### Matching a target band gap within crystals that contain antimony

Which of 15 crystals that contain antimony has a band gap of 0.97 eV, within 0.05 eV? Runs with MS2 in GPAW test one candidate at a time. Before these calculations, the structures had been relaxed with PBE.

For every candidate, the mean atomic mass is known in advance. It is listed below.

| candidate | structure | mean atomic mass (u) |
|---|---|---|
| GaAlSb2 | Pmc2_1 | 85.1 |
| AlGa2SbAs2 | P3m1 | 73.0 |
| In2SbP | P3m1 | 95.6 |
| GaIn3Sb4 | P-43m | 112.7 |
| Ga4SbAs2P | Pm | 72.7 |
| Na4NbSbAs4 | I222 | 60.6 |
| Ga3In3SbP5 | Pm | 69.2 |
| TaAg2SbO6 | R-3 | 61.4 |
| Na2BiSbTeS3 | Cm | 75.1 |
| AlIn3SbP3 | Pmm2 | 73.3 |
| Al3GaSbAs2P | Amm2 | 56.7 |
| AlGa2InSb4 | Cm | 96.0 |
| Al3SbAsP | P3m1 | 51.4 |
| Na4TaSbAs4 | I222 | 69.4 |
| In2SbAs | R3m | 106.6 |

Among crystals that contain antimony, a higher mean atomic mass mostly goes with a smaller band gap, according to earlier results. We use this to choose the next candidate.

The first candidate, GaIn3Sb4, gives 0.00 eV.

The last result is too low, so the search moves to a lower mean atomic mass. GaAlSb2 (85.1 u) gives 0.73 eV.

A linear estimate places the target near a mean atomic mass of 76.0 u. The next candidate is Na2BiSbTeS3 (75.1 u), the closest of those remaining, with a result of 1.00 eV.

It meets the target of 0.97 eV within the tolerance. The search stops after three runs.